# Determination of the biaxial strain in the (010) plane that yields a prescribed minimum direct gap in YGa9In2N12 (P1)

Calculations with r2SCAN+rVV10 in the unnamed code are used to find the biaxial strain in the (010) plane for which YGa9In2N12 (P1) attains a minimum direct gap of 1.53 eV, to within 0.01 eV. The crystal structures had previously been relaxed with PBE. The settings considered here are restricted to -3, -1.5, 0, +1.5 and +3 %.

A first calculation at 0 % gives 1.51 eV.

Since the value is too low and the direction of change is not yet known, a second calculation is carried out at -3 %, yielding 1.58 eV.

A linear estimate from the last two runs places the target near -0.9 %. The closest setting available is -1.5 %, and it yields 1.56 eV.

Between the neighbouring settings -1.5 % and 0 %, the computed values pass the target of 1.53 eV, but neither is within the tolerance. The smallest deviation is found for 0 %, at 1.51 eV. Interpolating linearly between the two gives an estimate of about -0.6 % for the target.